For Zn5Te2S3 (C2), which strain along [010] under uniaxial stress brings the volume per atom to 22.522 Å³, within 0.009 Å³? We calculate it with PBEsol, using the unnamed plane-wave code. The available runs are at 0, +1, +2 and +3 % only.

Starting from 0 %, we obtain 22.337 Å³.

The current value is too low, and stretching a crystal usually gives it more volume. So the next run uses +1 %. The result is 22.397 Å³.

The linear estimate from the last two runs is about +3.1 %. The nearest setting we can use is +3 %: 22.520 Å³.

That is within the tolerance, so the search stops here.